Finding the pressure that gives Hf2Ti2C3N (R3m) a wanted volume per atom

We want the volume per atom of Hf2Ti2C3N (R3m) to be 10.782 Å³, within 0.020 Å³, and vary the pressure to get there. The calculations use MACE-MPA-0 in MACE. The calculations are limited to 0, 3, 6 and 12 GPa, and no other settings are possible.

Starting at 3 GPa, the value comes out as 11.119 Å³. Current value: too high. Because pressure lowers the volume per atom, the search moves toward 12 GPa. Result: 10.783 Å³. That is close enough to the target 10.782 Å³, and the search ends after two runs.